Using PBEsol in VASP 6.6.1, we calculate the minimum direct gap of candidates from a set of 13 films with (100) faces, one at a time, until one lies within 0.070 eV of 2.320 eV. We start from the mean nearest-neighbour distance of each candidate, which earlier calculations provide. The table shows the values.

| candidate | crystal structure | film | mean nearest-neighbour distance (Å) |
|---|---|---|---|
| In3As2N(100) | Imm2 | 4.0 Å | 2.25 |
| Ta2O5(100) | Pmmn | 9.6 Å | 1.92 |
| MgHg4S5(100) | I-4m2 | 8.3 Å | 2.46 |
| CsPbBr3(100) | I4/mcm | 16.2 Å | 3.04 |
| GaIn2As3(100) | I-4m2 | 8.4 Å | 2.54 |
| ZrTiO4(100) | I-4m2 | 3.9 Å | 1.90 |
| NbPO5(100) | P4/nmm | 9.7 Å | 1.61 |
| Al2InAs3(100) | I-4m2 | 8.2 Å | 2.48 |
| Ga2AsN(100) | Pmn2_1 | 5.4 Å | 2.04 |
| AlGa2SbAs2(100) | I-4m2 | 8.2 Å | 2.48 |
| AlInAsP(100) | Pmn2_1 | 4.1 Å | 2.39 |
| Ga5As2P3(100) | C2 | 4.4 Å | 2.52 |
| Sc2AlN3(100) | Cmc2_1 | 16.0 Å | 1.97 |

Earlier results for films with (100) faces show that those with a larger mean nearest-neighbour distance mostly have a smaller minimum direct gap. We use this to guide the choice. For Al2InAs3(100), the first crystal we try, the result is 1.382 eV. The value is below the target, so we go to a smaller mean nearest-neighbour distance. Ga2AsN(100), with 2.04 Å, gives 1.198 eV. The result for Ga2AsN(100) breaks the rule of thumb, a reminder that the mean nearest-neighbour distance is not the only factor. The search continues. Since the result is too low, the next candidate should have a smaller mean nearest-neighbour distance. We take NbPO5(100) (1.61 Å) and get 2.498 eV. Since the result is too high, the next candidate should have a larger mean nearest-neighbour distance. We take ZrTiO4(100) (1.90 Å) and get 3.896 eV. The result for ZrTiO4(100) breaks the rule of thumb, a reminder that the mean nearest-neighbour distance is not the only factor. The search continues. To bring the result down, we choose Sc2AlN3(100), whose mean nearest-neighbour distance of 1.97 Å is larger. Its result is 0.894 eV. We are below the target. The next crystal, Ta2O5(100), has a smaller mean nearest-neighbour distance (1.92 Å) and gives 2.321 eV. With this result, the crystal we were after has been found.